# Tuning the maximum atomic spin moment of MnFeCoNi (P4mm) through the share of Fe replaced by Cu

The question was at which share of Fe replaced by Cu the maximum atomic spin moment of MnFeCoNi (P4mm) reached 2.44 μB, within 0.04 μB. We answered it with PBEsol calculations in the unnamed code. The geometries came from an earlier relaxation with PBE. Runs were possible only at 0, 25, 50, 75 and 100 %.

The search began at 50 %, which gave 3.06 μB. That was too high. One run did not show which way to go, so we tried 75 %. It gave 2.80 μB.

That moved toward the target, but too little. We went further, to 100 %. It gave 2.45 μB. This was within the tolerance. The search stopped.